Among 8 iodine-doped crystals, we look for one whose change in volume per atom equals 2.879 %, within 0.100 %, calculating one candidate after another with rev-vdW-DF2 in CP2K.

For each candidate, earlier calculations supply the distance to the site's neighbours, shown in the table that follows.

| candidate | crystal structure | defect | mean distance to neighbours (Å) |
|---|---|---|---|
| MoSeS | P6_3mc | I-doped, +1.5% biaxial strain in the (0001) plane, cell of 24 atoms | 2.8190 |
| Pb3SeS2 | I4/mmm | I-doped, cell of 30 atoms | 3.3345 |
| HfPt3Te4Se4 | P3m1 | I-doped, cell of 36 atoms | 2.7564 |
| RuBr3 | P6_3/mcm | I-doped, cell of 24 atoms | 2.6903 |
| Sn3Se4S2 | Cm | I-doped, cell of 27 atoms | 3.1169 |
| TaMoSe2S2 | P-6m2 | I-doped, cell of 24 atoms | 2.7710 |
| TaWMo2Se8 | Pmm2 | I-doped, cell of 24 atoms | 2.7908 |
| Mo4Se7S | R3m | I-doped, cell of 24 atoms | 2.8438 |

The search draws on earlier results for iodine-doped crystals, which show that a larger distance to the site's neighbours mostly comes with a larger change in volume per atom. First, we calculate I-doped TaWMo2Se8 and obtain 0.444 %. Since the value is too low, the next choice is I-doped Pb3SeS2, with a larger distance to the site's neighbours of 3.3345 Å. The calculation returns 2.826 %. That identifies the crystal in question, which ends the search after two runs.